## Biaxial strain in the (0001) plane required for a chosen volume per atom in MnFe2Ni9 (P-3m1)

We looked for the biaxial strain in the (0001) plane that brings the volume per atom of MnFe2Ni9 (P-3m1) to 10.46 Å³ (tolerance 0.02 Å³), calculating with PBEsol in VASP. Calculations can only be run at the following settings: -1.5, -0.75, 0, +0.75 and +1.5 %.

A first calculation at 0 % yields 10.68 Å³. The value so far is too high. Since stretching a crystal usually gives it more volume, the next run uses -0.75 %, which gives 10.56 Å³.

Linearly, the target should lie near -1.38 %. The closest setting available is -1.5 %, and it gives 10.45 Å³. That falls within the tolerance, which ends the search after three runs.

The full sequence of runs is set out below in the order in which they were made.

```json
[
  {"strain (%)": 0, "volume per atom (Å³)": 10.68},
  {"strain (%)": -0.75, "volume per atom (Å³)": 10.56},
  {"strain (%)": -1.5, "volume per atom (Å³)": 10.45}
]
```